**Density of Ba2TaIrO6 (P4/mmm) as a function of biaxial strain in the (001) plane**

The biaxial strain in the (001) plane at which the density of Ba2TaIrO6 (P4/mmm) equals 8.615 g/cm³, to within 0.020 g/cm³, is found by calculations in the chgnet package with CHGNet 0.3.0. Only the following settings are available for calculation: 0, +1.5, +3 and +4.5 %.

The first run, at +4.5 %, gives 8.309 g/cm³. With the value too low, the next setting is chosen on the side indicated by physics: stretching a crystal usually lowers its density. This gives +1.5 %, with the result 8.625 g/cm³. The deviation from the target 8.615 g/cm³ is within the tolerance. The search ends here.